Task: find which of 11 crystals of space group C222_1 has a shear modulus of 111.77 GPa, within 2.00 GPa. Shear modulus is calculated one candidate at a time with PET-OMAD-S in UPET 0.3.1. For each candidate, the formation energy is available from earlier calculations. The values are as follows.

```
candidate    formation energy (eV/atom)
AlGa2AsPN                       −0.4631
MgZnCdS3                        −0.9495
AlGa2In2Sb5                     −0.0914
AlGa2In2N5                      −0.4985
Si4GeSn                          0.0757
In3SbP2                         −0.1330
Zn5TeSeS3                       −0.6818
Ga2CuPSeS                       −0.4890
TiTaSiC3                        −0.0221
Si4GeC                           0.0850
Si3GeC2                          0.1313
```

Earlier results for crystals of space group C222_1 show that those with a higher formation energy mostly have a higher shear modulus. This guides the choice of the next candidate. Candidate one, TiTaSiC3, yields 68.00 GPa. The result is below target. Next is Si3GeC2, with a higher formation energy of 0.1313 eV/atom, giving 112.60 GPa. That meets the target within the tolerance. This crystal is the one sought, and the search ends here.